Task: determine the biaxial strain in the (0001) plane for which the minimum direct gap of Ga2TeSe (R3m) equals 0.432 eV to within 0.010 eV, using PBE+D3(BJ) calculations in VASP. Restrict the search to -1.5, -1, -0.5 and 0 %, since these are the only settings at which runs can be carried out.

Run 1 at 0 %: 0.282 eV. Since the first run was already at an end of the range and came out too low, all remaining settings lie on one side. -1 % is next and gives 0.439 eV. That is close enough to the target, so we stop here.